Among 8 sheets that contain selenium I want to find one with an electron affinity of 4.1 eV, within 0.1 eV. The electron affinity is computed with r2SCAN in GPAW for one candidate after another. Before these calculations, the structures had been relaxed with another method, namely PBEsol.

I start from the band gap of the candidates, which is known from earlier calculations:

\begin{tabular}{lr}
\hline
candidate & band gap (eV) \\
\hline
ZrHf2Se6 & 0.8 \\
SnSe & 1.0 \\
HfTiSe2S2 & 0.2 \\
Hf2TiSe6 & 0.3 \\
HgSbSe2S & 1.1 \\
Sn2SeS & 1.2 \\
Hf2Sn2Se5S3 & 1.2 \\
ZrSn2Se6 & 0.6 \\
\hline
\end{tabular}

Among sheets that contain selenium, a larger band gap has mostly gone with a smaller electron affinity in earlier results, so I let that steer the search.

To begin, I calculate ZrHf2Se6 and obtain an electron affinity of 5.0 eV.

The result is too high. The next candidate should have a larger band gap, so I take Sn2SeS, with 1.2 eV, and obtain 3.1 eV.

A straight line through the last two results puts the target at a band gap of about 1.0 eV. Of the crystals left, SnSe comes nearest, at 1.0 eV, and it gives 3.3 eV.

I was aiming for 4.1 eV. By the guiding rule and what I have computed, the band gap of the crystal I am after should lie between 0.8 eV and 1.0 eV. None of the remaining candidates sits in that interval, so I end the search. The closest was SnSe, at 3.3 eV.